The maximum zone-centre phonon frequency without LO shift of crystals that contain gallium: a targeted screening

The task is to find, among 14 crystals that contain gallium, a crystal with a maximum zone-centre phonon frequency without LO shift of 318.49 cm⁻¹ to within 10.00 cm⁻¹. Each candidate is calculated in turn with MACE-MPA-0 in MACE.

The candidates and their volumes per atom, known from earlier calculations, are listed below.

```
candidate     structure  volume per atom (Å³)
Ga4In4As5P3        P3m1                  25.7
LiGaPb2O6         P-31m                  12.4
AlGa3InAs4N          Cm                  21.6
LuGa2InO6            R3                  11.7
Ga4InSb4P           I-4                  28.7
ScAl2GaS6            R3                  18.7
Na2Ga            I4/mcm                  27.6
Al2GaIn2P5           Cm                  23.0
AlGa2InBi3As         Cm                  31.9
AlGaInSb3          P3m1                  31.8
Sc3Zn2GaO8         R-3m                  11.9
Sc3GaO            Pm-3m                  16.7
GaIn2AsN2          Imm2                  18.0
YGaN2              R-3m                  12.2
```

Previous results for crystals that contain gallium suggest that their maximum zone-centre phonon frequency without LO shift mostly falls as the volume per atom rises, being lower where the volume per atom is larger. This relation guided which candidates were tried.

Starting with ScAl2GaS6, the calculated maximum zone-centre phonon frequency without LO shift is 342.79 cm⁻¹.

With the result too high, the search moves to AlGa3InAs4N, whose volume per atom of 21.6 Å³ is larger, and obtains 465.54 cm⁻¹.

With AlGa3InAs4N, the result moves away from the target despite the rule of thumb, so the volume per atom is not the only factor. The search goes on. To bring the result down, we choose a crystal with a larger volume per atom, Ga4InSb4P at 28.7 Å³, which gives 321.64 cm⁻¹.

This crystal therefore meets the target of 318.49 cm⁻¹, which completes the search after three runs.